In this example, the question is at which strain along [001] under uniaxial stress the band gap of AlGa2As2P (Imm2) reaches 1.86 eV, within 0.01 eV. To answer it, we run calculations with HSE06@PBE in GPAW. Before these calculations, the crystal structures had been relaxed with PBE. Before you choose, check which settings are available. The calculations exist only for -1.2, 0, +1.2 and +2.4 %.

As a first run, we take +2.4 %. This gives 1.68 eV. The first run already used a setting at the end of the range, and its value came out too low. That leaves only the settings on one side of it, so the next run uses +1.2 %. It gives 1.76 eV. A straight line through the last two runs reaches the target at about -0.3 %. The nearest available setting is 0 %, which gives 1.83 eV. The direction was right, yet the step was too small. Going on to -1.2 % gives 1.88 eV. Neighbouring settings -1.2 % and 0 % bracket the target of 1.86 eV, yet neither comes within the tolerance, so no setting works here. Of the two, -1.2 % comes closest, giving 1.88 eV. Drawing a straight line between the two results, we would reach the target at about -0.7 %.